### Adjustment of biaxial strain in the (001) plane to reach the required mean nearest-neighbour distance of Al2GaInSb2As2 (Pm)

At which biaxial strain in the (001) plane does the mean nearest-neighbour distance of Al2GaInSb2As2 (Pm) come to 2.585 Å, within 0.003 Å? r2SCAN calculations in VASP 6.6.1 were used to find out. Runs were restricted to -2.4, -1.2, 0, +1.2 and +2.4 %.

Run one was done at 0 % and gave 2.559 Å. Because stretching a crystal usually moves its atoms apart, and because the value so far was too low, the search continued with +1.2 %. This run gave 2.572 Å. A linear estimate from the last two results put the target at about +2.4 %. The run was made at +2.4 %, the closest setting, and gave 2.585 Å. The result met the target of 2.585 Å within the tolerance, so no further runs were made.

All runs from the steps above were collected in the table below, earliest first.

| strain (%) | mean nearest-neighbour distance (Å) |
|---|---|
| 0 | 2.559 |
| 1.2 | 2.572 |
| 2.4 | 2.585 |